### Target density within crystals of space group Cm

Looking for a density of 6.6 g/cm³ within 0.3 g/cm³ among 11 crystals of space group Cm, calculating one candidate at a time with PBEsol in VASP 6.6.1. The mean atomic mass of each candidate is already known:

```
candidate	mean atomic mass (u)
TaMo2CN2	69
GaSb3Te4Se2	110
HfTaSi3Ge	86
Al6Ga4InBSb12	84
HfTaW2N4	98
CuAg2SeC3S2N3	42
Si2SnC2	40
Sc2InBiO6	51
Al4GaInSb2As4	70
ZrSiN2O	33
Zn3CdTeSe3	84
```

Among crystals of space group Cm, a higher mean atomic mass mostly goes with a higher density in earlier results. We use that to guide the choice.

Run 1 is HfTaW2N4, and the density comes out as 15.4 g/cm³.

The last result is above the target, so the search moves to a lower mean atomic mass. Si2SnC2, with 40 u, gives 4.7 g/cm³.

The linear estimate points to a mean atomic mass of about 50 u. Closest among the rest is Sc2InBiO6, with 51 u. Result: 6.7 g/cm³.

So this crystal is the one the search was after. Done after three runs.